At which strain along [111] under uniaxial stress does the mean nearest-neighbour distance of Si (diamond) come to 2.321 Å, within 0.002 Å? We answer this with PBEsol calculations in VASP. Only the following settings can be computed: -3, -2, -1 and 0 %.

The first run is at 0 %. It gives 2.354 Å. The value so far is too high. We know that stretching a crystal usually moves its atoms apart. The next setting is therefore -1 %. It gives 2.340 Å. A straight line through the last two runs reaches the target at about -2.4 %. The nearest available setting is -2 %. It gives 2.328 Å. Draw a straight line through the last two points. It meets the target near -2.6 %. At -3 %, the closest setting, we get 2.316 Å. The target 2.321 Å lies between the results for -3 % and -2 %. No setting exists between these two. Neither result is within the tolerance. The best available is -3 %, giving 2.316 Å. A line through both results meets the target at roughly -2.6 %.